# Identification of a crystal with the required band gap among crystals that contain selenium

Which of 8 crystals that contain selenium has a band gap of 1.493 eV, within 0.020 eV? Candidates are calculated one after another with B3PW91 in VASP 6.6.1. The crystal structures were relaxed with HSE06 before these calculations.

The following table gives the mean atomic mass of each candidate, known in advance.

```
candidate	mean atomic mass (u)
Pt2SeS (P4_2)	125
ZnCu2GeSe4 (I-4)	73
MgCu2GeSe4 (I-4)	67
Pt8SeS7 (P1)	117
Pt4Se3S (P-1)	131
Be2Cd3Se4S (I-4m2)	70
PtSe (P4_2/m)	137
CdCu2GeSe4 (I-4)	79
```

Earlier results for crystals that contain selenium show that those with a higher mean atomic mass mostly have a smaller band gap. This is used to guide the choice of candidates.

Be2Cd3Se4S is calculated first, giving 2.286 eV. This is too high, so a crystal with a higher mean atomic mass is taken next: PtSe, with 137 u. It gives 1.251 eV. The result is too low. Pt8SeS7, whose mean atomic mass is lower at 117 u, follows and gives 1.486 eV. This matches 1.493 eV within the tolerance, so the search is concluded with this crystal.